Which value of the share of Hf replaced by Zr brings Hf3TiS8 (single layer) to the wanted lattice parameter b

To see where the lattice parameter b of Hf3TiS8 (single layer) comes to 7.210 Å within 0.004 Å, I varied the share of Hf replaced by Zr and calculated each case with r2SCAN in VASP 6.6.1. Runs are possible only at 0, 33.3, 66.7 and 100 %.

I started at 100 % and got 7.263 Å. The value from my first run was too high, and that run had used the last setting available in that direction. That left one side only, so I tried 33.3 % and got 7.209 Å. This meets the target of 7.210 Å within the tolerance, and I ended the search after two runs.